Locating a chosen gap between filled and empty levels among nitrogen-doped crystals

This search looks for a gap between filled and empty levels of 0.53 eV, within 0.03 eV, among 17 nitrogen-doped crystals. Each candidate is calculated in turn with PBEsol in the unnamed plane-wave code.

The table gives the change in volume per atom of the candidates, taken from earlier calculations.

```
candidate,crystal structure,defect,change in volume (%)
CsCuC2,P4_2/mmc,"N-doped, cell of 32 atoms",-1.1
Sc2AlGaO6,Cm,"N-doped, cell of 40 atoms",0.6
Ni3TeO6,R3,"N-doped, cell of 40 atoms",-0.4
TiSiGeSnO8,Imm2,"N-doped, cell of 36 atoms",0.6
AlHO2,Pa-3,"N-doped, cell of 32 atoms",1.2
Ba2LaRuO6,R-3,"N-doped, cell of 30 atoms",0.3
ZnO,P4_2/mnm,"N-doped, +3% biaxial strain in the (001) plane, cell of 32 atoms",-0.5
MgCr2O4,I4_1/amd,"N-doped, cell of 28 atoms",-0.2
MgZnGe2O6,R3,"N-doped, cell of 40 atoms",0.5
HfGeO4,I4_1/a,"N-doped, cell of 24 atoms",0.8
SiC,P6_3mc,"N-doped, cell of 32 atoms",-0.5
CdSO4,Pmn2_1,"N-doped, cell of 24 atoms",0.3
MgZn6CdO8,Cm,"N-doped, cell of 32 atoms",0.0
CdSnO3,R-3,"N-doped, cell of 40 atoms",0.3
Al4SnO8,C2/m,"N-doped, cell of 39 atoms",0.6
ZnSe2O5,Pbcn,"N-doped, cell of 32 atoms",0.2
NbVO5,Cc,"N-doped, cell of 28 atoms",0.6
```

Previous results on nitrogen-doped crystals indicate that the gap between filled and empty levels is mostly larger where the change in volume per atom is larger. The search relies on this trend. The first candidate is N-doped AlHO2. Its gap between filled and empty levels comes out as 0.84 eV. Since the value is above the target, we try N-doped Sc2AlGaO6, with a smaller change in volume per atom of 0.6 %. This gives 0.51 eV. N-doped Sc2AlGaO6 yields 0.51 eV, which meets the target. The search required two runs.